Screening crystals that contain nickel by mean nearest-neighbour distance

Target: a mean nearest-neighbour distance of 2.65 Å, within 0.03 Å. Candidates: 16 crystals that contain nickel. Each is calculated in turn with PBE in VASP. Candidates with their known mean atomic mass:

| candidate | structure | mean atomic mass (u) |
|---|---|---|
| LiNiP3O9 | R3 | 21.6 |
| HfCoNi2Si4 | Pm | 58.4 |
| GaInNi2Cu2 | P-6m2 | 71.5 |
| Mn2Fe2Ni3Pt9 | I4/mmm | 134.6 |
| Al2NiPd | P2_1/m | 54.8 |
| Fe6Co4NiPd | I4/mmm | 61.3 |
| FeNi6Pt | R-3m | 75.4 |
| MnFe2Ni7Ru2 | Pmmm | 65.0 |
| K2NiAs2 | Cmcm | 57.3 |
| InNi6Sn | P4/mmm | 73.2 |
| NiWO4 | P2/c | 51.1 |
| Na2NiO2 | I4/mmm | 27.3 |
| Ti2InNi2P | R3m | 59.8 |
| CoNiSi4 | Pmmn | 38.3 |
| NiPd3Si8 | Pmmm | 50.2 |
| Ni2PdPtGe4 | Pm | 88.7 |

Among crystals that contain nickel, a higher mean atomic mass has mostly gone with a larger mean nearest-neighbour distance in earlier results. The choice follows this trend. Starting with Fe6Co4NiPd gives 2.47 Å. The last result is too low. A higher mean atomic mass points to FeNi6Pt (75.4 u), which gives 2.50 Å. Since the value is too low, Ni2PdPtGe4 is tried next for its higher mean atomic mass of 88.7 u. It gives 2.45 Å. Contrary to the guide, Ni2PdPtGe4 moves the result away from the target. Other factors besides the mean atomic mass matter here. The search continues. Since the value is too low, Mn2Fe2Ni3Pt9 is tried next for its higher mean atomic mass of 134.6 u. It gives 2.67 Å. The result lies within the tolerance, so this is the crystal being sought.